Selection of a crystal by mean nearest-neighbour distance from crystals that contain bismuth

Which of 15 crystals that contain bismuth has a mean nearest-neighbour distance of 2.00 Å, within 0.04 Å? The mean nearest-neighbour distance is calculated with SevenNet-0 in SevenNet, one candidate at a time. The mean atomic mass of every candidate is already known and is listed below.

\begin{tabular}{lrr}
\hline
candidate & structure & mean atomic mass (u) \\
\hline
VPb2BiO6 & P4/mmm & 77.0 \\
BaSrFeBiO6 & F-43m & 58.6 \\
ZnCdSi2Bi4 & I-4 & 133.7 \\
AlBiO3 & C2/m & 56.8 \\
NaBiTeSe & R3m & 109.6 \\
Mg6BiSbAs2 & Fmm2 & 62.6 \\
Sc2InBiN4 & P4/mmm & 58.7 \\
Pt8Bi2Te & P4/mmm & 191.5 \\
Sn4Bi3SbO14 & R-3m & 65.8 \\
Au3Bi2 & P-3m1 & 201.8 \\
Mn2NiCuBiSb & Pmm2 & 93.8 \\
GaAg6Bi & Pmm2 & 115.7 \\
Sr3Bi4 & Fdd2 & 157.0 \\
Ni3Sn2Bi2 & Cm & 118.8 \\
AlBiO3 & Imma & 56.8 \\
\hline
\end{tabular}

The search is guided by earlier results for crystals that contain bismuth, in which a higher mean atomic mass mostly came with a larger mean nearest-neighbour distance.

The calculation for Mn2NiCuBiSb comes first and yields 2.61 Å. Above target, so the next candidate is AlBiO3 (C2/m), with a lower mean atomic mass of 56.8 u. It gives 1.98 Å. The crystal meets the criterion, so no further candidate is needed. Total: two runs.